Among 11 crystals of space group Pm, the aim is one with a mean nearest-neighbour distance of 2.395 Å, give or take 0.020 Å. The mean nearest-neighbour distance is calculated with revPBE in SIESTA for one candidate after another.

The table below lists the mean atomic mass of each candidate, known beforehand.

| candidate | mean atomic mass (u) |
|---|---|
| Ta3VS10 | 65.31 |
| Zn2PbAs | 103.22 |
| Pd4Si3Ge | 72.82 |
| ZnBeCd2Se4 | 76.89 |
| Si2GeN4 | 26.40 |
| Ni3PdGe4 | 71.63 |
| Ba2VSbO6 | 54.34 |
| Ni2AuPtSi4 | 77.72 |
| ZrMoO5 | 38.17 |
| Ni4Si3Ge | 48.96 |
| ZrTi2PdSi4 | 50.71 |

Previous results offer a hint for crystals of space group Pm: where the mean atomic mass is higher, the mean nearest-neighbour distance is mostly larger too.

First up is Ba2VSbO6, with a result of 2.044 Å.

Since the value is below the target, Ni2AuPtSi4 follows, its mean atomic mass of 77.72 u being higher. It returns 2.395 Å.

This crystal fits, and the search ends here.